Using PBE in Quantum ESPRESSO 7.5, we calculate the electronic permittivity of 11 crystals that contain oxygen in sequence until one reaches 3.94 within 0.10. All structures had been relaxed with PBEsol prior to these calculations.

Below, each candidate is given with its minimum direct gap from prior calculations.

```
candidate          minimum direct gap (eV)
LiTaO3 (R3c)                         3.846
AlPO4 (I-4)                          5.775
Mg2ZnO3 (P-3m1)                      3.256
SiO2 (fluorite)                      2.084
AlBO3 (R-3c)                         6.037
KAlMo2O8 (P-3m1)                     3.973
MgO (rock salt)                      4.789
SnSiO4 (F-43m)                       3.000
CO2 (P3_121)                         6.444
KNbO3 (Amm2)                         2.826
Mg4SiPbO8 (F-43m)                    1.845
```

Prior data on crystals that contain oxygen link a larger minimum direct gap with a lower electronic permittivity in most cases. This relation directs the search.

1. First, AlPO4 is calculated, yielding 2.15.
2. Too low: the next candidate needs a smaller minimum direct gap. SnSiO4, at 3.000 eV, yields 2.23.
3. This is too low, so a crystal with a smaller minimum direct gap follows: Mg4SiPbO8, with 1.845 eV. It gives 3.91.

With the target of 3.94 met, this crystal is the one sought, found after three runs.